The aim of this search is to find the strain along [010] under uniaxial stress at which the volume per atom of Co2NiRh (Pmm2) reaches 11.742 Å³, within 0.010 Å³. The question is answered with PBE calculations in VASP. The calculations are possible at the settings -2.4, -1.2, 0, +1.2 and +2.4 % and at no others.

The first calculation, at 0 %, gives 11.870 Å³. Stretching a crystal usually gives it more volume, as is known from physics. With the current value too high, this fixes the side on which the next setting lies, and -2.4 % was therefore run. Its result was 11.746 Å³. This is within the tolerance, and the search ends here after two runs.